I search for the pressure that gives Si7Ge (Cm) a maximum zone-centre phonon frequency without LO shift of 544.3 cm⁻¹ (tolerance 0.7 cm⁻¹), calculating with Tersoff in LAMMPS. My calculations are restricted to 0, 0.5, 1, 1.5 and 2 GPa, so the answer has to come from those runs.

At 0 GPa the first run gives 530.0 cm⁻¹. The first run already sat at an end of the available settings and gave a value that is too low. Only one direction is left to try. I took 0.5 GPa, which gives 533.7 cm⁻¹. The linear estimate from the last two runs is about 1.93 GPa. Nearest setting available: 2 GPa. Result: 544.6 cm⁻¹. That is inside the tolerance, and I need no further runs.